# Searching among crystals that contain phosphorus for a given band gap

The task is to find, among 11 crystals that contain phosphorus, a crystal with a band gap of 0.63 eV, to within 0.03 eV. Each candidate is calculated separately with LDA in GPAW 26.7.0. The crystal structures were relaxed beforehand with PBE, a different method from the one used for these values.

The mean atomic mass of every candidate is known beforehand and is shown below.

```
candidate	structure	mean atomic mass (u)
AlGa5Sb3P3	P3m1	69.5
Al2In2SbAs2P	Pmm2	73.3
Pb2BiPS6	C2/m	84.7
AlGa3In4PN7	Pm	51.5
AlGa2InP4	Pm	50.6
Ga3SbP2	P3m1	65.5
Ga8SbP7	Cm	56.0
Al3In3As5P	P3m1	69.2
CaPd2P2	I4/mmm	63.0
ZnP2	P2_1/c	42.4
Ga2AsP	P2_1/m	61.3
```

In earlier results for crystals that contain phosphorus, crystals with a higher mean atomic mass mostly show a smaller band gap. The choice of candidate follows this trend. Our first calculation is for Ga8SbP7. The band gap is 0.18 eV. The result falls short of the target. So we look for a lower mean atomic mass and take ZnP2, with 42.4 u. Its result is 0.63 eV. This crystal meets the target of 0.63 eV. The search took two runs.